Selecting among crystals of space group Pnma by formation energy

For 10 crystals of space group Pnma, the formation energy is calculated with PET-OMAD-S in UPET, candidate by candidate, until one reaches −1.045 eV/atom within 0.030 eV/atom. Earlier calculations give the mean nearest-neighbour distance of each candidate, listed below.

```
candidate  mean nearest-neighbour distance (Å)
Ru2Si                                   2.4417
Cs2Te                                   3.7298
HfPtSi                                  2.5492
VAs                                     2.4188
TiPtSi                                  2.4608
LaLuS3                                  2.6712
IrSi                                    2.4084
HfWSi                                   2.5721
ZrPtSi                                  2.5633
LuPtSi                                  2.6086
```

In crystals of space group Pnma, the formation energy is mostly lower when the mean nearest-neighbour distance is larger, as earlier results show. The search uses this trend to pick candidates. Calculation of Ru2Si comes first and gives −0.428 eV/atom. The result is too high, so the next candidate has a larger mean nearest-neighbour distance: LaLuS3, with 2.6712 Å. It gives −1.961 eV/atom. Drawing a straight line through the last two results places the target near a mean nearest-neighbour distance of 2.5341 Å. Next is HfPtSi (2.5492 Å), which gives −1.168 eV/atom. The result lies below the target. Next is TiPtSi, whose mean nearest-neighbour distance of 2.4608 Å is smaller, and the calculation gives −1.073 eV/atom. That is within the tolerance, which ends the search with this crystal.